**The elastic constant C33 of crystals that contain oxygen: locating a crystal with a wanted value**

The question is which of 11 crystals that contain oxygen has an elastic constant C33 of 123.9 GPa, within 9.0 GPa. It is answered by calculating the elastic constant C33 of the candidates one by one, with MACE-MPA-0 in MACE.

The formation energy of each candidate is known from earlier calculations and is listed in the following table.

```
candidate   structure  formation energy (eV/atom)
Sc3GaCu4O8      P-3m1                       -2.24
InPbO2         P4/mmm                       -1.00
TaSn2BiO6         R-3                       -1.88
Ba3Zr2TiO9      P-3m1                       -3.33
Y2ScInO6           R3                       -3.18
MgSc2PbO6       P-6m2                       -2.50
Ga2HgPb2O6       R-3m                       -1.20
Ba3TiSn2O9     P4/mmm                       -2.62
ZnCuO2          P-4m2                       -1.01
LaTi2TaO8       I-4m2                       -3.11
LaIn2BO6          R32                       -2.08
```

In earlier results for crystals that contain oxygen, crystals with a higher formation energy mostly showed a lower elastic constant C33. Candidates are therefore picked with this trend in mind. A value of 260.8 GPa is obtained for Ba3TiSn2O9, the first candidate. The value is too high. The next candidate is therefore Ga2HgPb2O6, whose formation energy of -1.20 eV/atom is higher, and 75.8 GPa is found for it. The result lies below the target. For this reason TaSn2BiO6 is taken next, as its formation energy is lower (-1.88 eV/atom). A value of 123.2 GPa is obtained. This crystal is therefore the one that was looked for, and the search is complete.